Searching crystals of space group F-43m for a wanted mean nearest-neighbour distance

I looked for a mean nearest-neighbour distance of 2.0921 Å, within 0.0200 Å, among 12 crystals of space group F-43m. Each candidate was calculated in turn, using r2SCAN+D3(BJ)-ATM in the unnamed code.

Here are the candidates with their known mean atomic masses:

```json
[
  {"candidate": "BaSrZrHfO6", "mean atomic mass (u)": 59.07},
  {"candidate": "ZrSiO4", "mean atomic mass (u)": 30.55},
  {"candidate": "Mg4SiSnO8", "mean atomic mass (u)": 26.57},
  {"candidate": "Ag8S3O", "mean atomic mass (u)": 81.26},
  {"candidate": "Zn4SiSnO8", "mean atomic mass (u)": 38.31},
  {"candidate": "MgZnAl4O8", "mean atomic mass (u)": 23.26},
  {"candidate": "Ga8SbP7", "mean atomic mass (u)": 56.02},
  {"candidate": "HfSnO4", "mean atomic mass (u)": 60.20},
  {"candidate": "SnSiO4", "mean atomic mass (u)": 35.13},
  {"candidate": "HfGeO4", "mean atomic mass (u)": 52.52},
  {"candidate": "TiSiO4", "mean atomic mass (u)": 23.32},
  {"candidate": "Ag8SO3", "mean atomic mass (u)": 78.58}
]
```

For crystals of space group F-43m, earlier results show a clear trend. A higher mean atomic mass usually means a larger mean nearest-neighbour distance. So I picked candidates with that in mind.

First up was ZrSiO4. The result was 1.6738 Å. That is too low, so I picked a crystal with a higher mean atomic mass: HfSnO4, at 60.20 u. It gave 1.9248 Å. A straight line through the two latest results hits the target at a mean atomic mass of about 79.96 u. The best match left is Ag8S3O, at 81.26 u, and it gave 2.2167 Å. From the last two results, a linear estimate suggests a mean atomic mass of about 72.27 u. So I ran Ag8SO3, whose mean atomic mass of 78.58 u is closest. That gave 2.0850 Å. This one fits, so I stopped here.